Matching a wanted ionisation energy within sheets that contain indium

The 15 sheets that contain indium are searched for an ionisation energy of 5.0 eV, within 0.1 eV, by calculating one candidate at a time with PBEsol in GPAW 26.7.0. For each candidate, the band gap from earlier calculations is as follows.

```
candidate,band gap (eV)
Ga3In3Te2Se4,1.470
In2Se5,1.184
InSiTeS2,1.528
In2Sb4Te3Se6,0.277
InF,1.774
InBr3,3.044
In2Sb2Te3S3,0.217
GaIn2S3,2.125
In2Te5,1.070
InI3,1.837
In3Se2S,1.754
Ga2InTe3,1.563
In12TeSe10S,1.689
InCl3,3.981
In2SbBr,1.087
```

For sheets that contain indium, earlier results link a larger band gap mostly to a higher ionisation energy. The search uses this to choose candidates.

First candidate: In12TeSe10S, giving 6.0 eV.

The result is too high, so In2Te5 follows, with a smaller band gap of 1.070 eV. It yields 5.0 eV.

The value falls inside the tolerance, so the search stops with this crystal.